## Identifying, among crystals of space group P3, a crystal of given minimum optical phonon frequency

Which of 8 crystals of space group P3 has a minimum optical phonon frequency of 94.0 cm⁻¹, within 2.0 cm⁻¹, is determined by calculating the minimum optical phonon frequency of one candidate at a time with SevenNet-l3i5 in SevenNet. The candidates and their bulk modulus, known from earlier calculations, are as follows.

<table>
<tr><th>candidate</th><th>bulk modulus (GPa)</th></tr>
<tr><td>Zn6Te4SeS</td><td>48.5</td></tr>
<tr><td>Hf3Ta3C2N</td><td>195.5</td></tr>
<tr><td>Ta3V3C2N</td><td>256.1</td></tr>
<tr><td>Ta3W3C2N</td><td>245.6</td></tr>
<tr><td>Mg6Te4SeS</td><td>35.3</td></tr>
<tr><td>Ta2NbC3</td><td>247.9</td></tr>
<tr><td>Mg4Ta2O9</td><td>77.7</td></tr>
<tr><td>Ta3Mo3C2N</td><td>248.5</td></tr>
</table>

Among crystals of space group P3, a higher bulk modulus has in earlier results mostly gone with a higher minimum optical phonon frequency, and the choice is made accordingly. Starting with Ta3W3C2N, the calculated minimum optical phonon frequency is 84.9 cm⁻¹. With the value too low, the next choice is Ta3V3C2N, whose bulk modulus of 256.1 GPa is higher. The calculation gives 105.2 cm⁻¹. Since the value exceeds the target, the search moves to a lower bulk modulus and takes Ta2NbC3 (247.9 GPa). Its result is 94.9 cm⁻¹. This lies within the tolerance, which identifies this crystal as the one sought.